## Selection by substitution energy from nitrogen-doped crystals

Target: substitution energy of -4.40 eV (tolerance 0.30 eV). Candidates: 9 nitrogen-doped crystals. Method: PBEsol, VASP, one candidate per run.

For each candidate, the change in volume per atom from earlier calculations is listed below.

```json
[
  {"candidate": "TiO2", "crystal structure": "P4_2/mnm", "defect": "N-doped, −1.2% biaxial strain in the (001) plane, cell of 24 atoms", "change in volume (%)": 0.429},
  {"candidate": "NbSiC2", "crystal structure": "P3m1", "defect": "N-doped, cell of 36 atoms", "change in volume (%)": -0.495},
  {"candidate": "Ba2Ag2CS", "crystal structure": "P-6m2", "defect": "N-doped, cell of 24 atoms", "change in volume (%)": 2.765},
  {"candidate": "Nb2O5", "crystal structure": "Pbam", "defect": "N-doped, cell of 28 atoms", "change in volume (%)": 5.758},
  {"candidate": "Si2GeSnC2", "crystal structure": "P3m1", "defect": "N-doped, cell of 24 atoms", "change in volume (%)": -0.241},
  {"candidate": "WC", "crystal structure": "WC type", "defect": "N-doped, cell of 36 atoms", "change in volume (%)": -0.191},
  {"candidate": "YTaO4", "crystal structure": "P2_1", "defect": "N-doped, cell of 24 atoms", "change in volume (%)": 1.111},
  {"candidate": "LaC2", "crystal structure": "I4/mmm", "defect": "N-doped, cell of 24 atoms", "change in volume (%)": -1.017},
  {"candidate": "Sc3InB", "crystal structure": "Pm-3m", "defect": "N-doped, cell of 35 atoms", "change in volume (%)": -2.171}
]
```

Earlier results for nitrogen-doped crystals show that those with a larger change in volume per atom mostly have a higher substitution energy. This guides the choice of candidates.

1. First calculated: N-doped WC, with a substitution energy of -1.29 eV.
2. Since the value is above the target, N-doped Sc3InB is chosen for its smaller change in volume per atom (-2.171 %). Result: -4.28 eV.

The crystal sought has been found, after two runs.